# Finding a crystal with a given shear modulus among crystals of space group C2/m

Among 13 crystals of space group C2/m, I look for one whose shear modulus is 12.1 GPa within 3.0 GPa. Each candidate gets its own SevenNet-l3i5 calculation in SevenNet.

The volume per atom of each candidate is known from earlier calculations and is listed below.

```
candidate     volume per atom (Å³)
Ge3Bi2Te3Se3                  29.0
Pb2SeS                        28.6
Ta2NbC3                       11.3
Mg2Cu3O5                      10.0
NiPdTe4                       24.2
Cs4TlF5                       27.5
Co5Ir                         11.6
MgZn2SnO4                     12.1
ZnSiO3                         9.8
Ca4TaPS8                      22.5
Ge8Te3Se2S3                   23.6
Ba4NbSbS8                     28.6
Ba2PbBiS6                     28.0
```

In earlier results for crystals of space group C2/m, the shear modulus mostly went down when the volume per atom went up. This guides the search.

My first run is for NiPdTe4, and the result is 15.7 GPa. The result is above the target. Next is Cs4TlF5, with a larger volume per atom of 27.5 Å³, which gives 10.3 GPa. This crystal meets the target, and I end the search.